## Adjusting strain along [1-100] under uniaxial stress to obtain a given volume per atom for PtRu3 (R-3m)

Aim: the strain along [1-100] under uniaxial stress that brings the volume per atom of PtRu3 (R-3m) to 13.57 Å³, within 0.01 Å³. Method: PBEsol in VASP 6.6.1. My calculations are restricted to the settings -4.5, -3, -1.5 and 0 %, so I cannot evaluate any value in between.

The first run, at 0 %, gives 13.77 Å³.

The result so far is too high. Since stretching a crystal usually gives it more volume, I move to -3 %, which gives 13.57 Å³.

This is within the tolerance, so I stop here.